The aim is to find the pressure at which TlReS4 (I4_1/amd) attains a minimum direct gap of 1.003 eV, to within 0.020 eV. Calculations with PBE in GPAW provide the answer. We restrict the runs to 0, 1, 2 and 3 GPa, and no intermediate settings are computed.

The first run, at 3 GPa, gives 0.791 eV.
With the first run at the edge of the range and its value too low, every remaining candidate lies on one side. The search turns to 1 GPa and obtains 0.994 eV.
The value now falls within the tolerance, which ends the search after two runs.